This section describes a search among 11 crystals that contain phosphorus for a bulk modulus of 130 GPa, with a tolerance of 4 GPa. Calculations are performed with MACE-MPA-0 in MACE, one candidate at a time.

For each candidate, the mean nearest-neighbour distance obtained in earlier calculations is shown below.

| candidate | structure | mean nearest-neighbour distance (Å) |
|---|---|---|
| Al8Bi3Sb3P2 | P3m1 | 2.610 |
| Al4Sb2AsP | I-4 | 2.472 |
| Li2AgP | P6_3/mmc | 2.525 |
| CsTi2P2 | I4/mmm | 2.734 |
| TaNbWP3 | P3m1 | 2.471 |
| In6As3P2N | P31m | 2.447 |
| Al2In3Sb4P | R3m | 2.658 |
| Al2PN | P-4m2 | 2.049 |
| Mg3AsP | Cmme | 2.613 |
| Cd2Ge2Sb3P | C2 | 2.541 |
| Al3Ga3PN5 | Cm | 1.961 |

Candidates are selected using a trend found in earlier results for crystals that contain phosphorus: those with a larger mean nearest-neighbour distance mostly have a lower bulk modulus.

A first calculation is made for Li2AgP, yielding 53 GPa.

The last result falls short of the target. A candidate with a smaller mean nearest-neighbour distance is therefore calculated: Al2PN (2.049 Å), which yields 127 GPa.

This crystal is therefore accepted as the one looked for, and the search is concluded.